For ZrHfGe2O8 (I-4), the question is which strain along [110] under uniaxial stress gives a uniaxial stress of 2.754 GPa, within 0.300 GPa. Calculations with PBE, run in VASP 6.6.1, are used to answer it. For this question, results exist at -1, -0.5, +0.5 and +1 % only.

At -1 %, the starting point, the result is -2.657 GPa.
The value so far is too low. Since more stretching needs more tensile stress, the next setting to try is -0.5 %, which gives -1.318 GPa.
The last two results, joined by a straight line, reach the target at about +1.02 %. Taking the nearest available setting, +1 %, gives 2.582 GPa.
That result is close enough to the target of 2.754 GPa, and no further runs are needed.